Search over 15 crystals that contain platinum. Target longitudinal speed of sound: 4.62 km/s within 0.10 km/s. Each candidate is a separate PBEsol calculation in VASP 6.6.1.

Known volumes per atom from earlier calculations, listed by candidate:

| candidate | structure | volume per atom (Å³) |
|---|---|---|
| PtRh | P4/mmm | 14.241 |
| Pt2Mo | Immm | 14.862 |
| PdPtAs4 | C2 | 19.462 |
| LuPtSi | Pnma | 17.410 |
| PdPt3Te5Se3 | R3 | 22.043 |
| AlCuPt | P3m1 | 13.851 |
| SrPt2O6 | P-31m | 13.976 |
| Al5Ni4Pt | P4/mmm | 12.246 |
| Pt2SiGe | P4mm | 15.042 |
| K2PtCl6 | Fm-3m | 25.442 |
| GaPt | P2_13 | 14.738 |
| VPt2 | Immm | 14.163 |
| PdPt2Te6 | R-3 | 24.147 |
| LiPt2 | cubic Laves | 16.517 |
| K2PtBr4 | P4/mmm | 33.145 |

Known trend for crystals that contain platinum: as volume per atom rises, longitudinal speed of sound mostly falls. The choice of candidates follows this. The search starts with Al5Ni4Pt, which gives 5.94 km/s. Too high. So the next pick has a larger volume per atom. PdPtAs4, with 19.462 Å³, gives 4.33 km/s. A straight line through the last two results puts the target at a volume per atom of about 18.162 Å³. LuPtSi comes nearest among those left, at 17.410 Å³. It gives 4.44 km/s. Linear estimate from the last two results: volume per atom of about 14.052 Å³. Nearest remaining candidate: SrPt2O6, 13.976 Å³. Result: 4.39 km/s. SrPt2O6 went the wrong way. So the volume per atom alone does not decide the result. The search continues. We're below the target, so we pick AlCuPt, whose volume per atom of 13.851 Å³ is smaller. That gives 4.65 km/s. This crystal fits. The search is complete after five runs.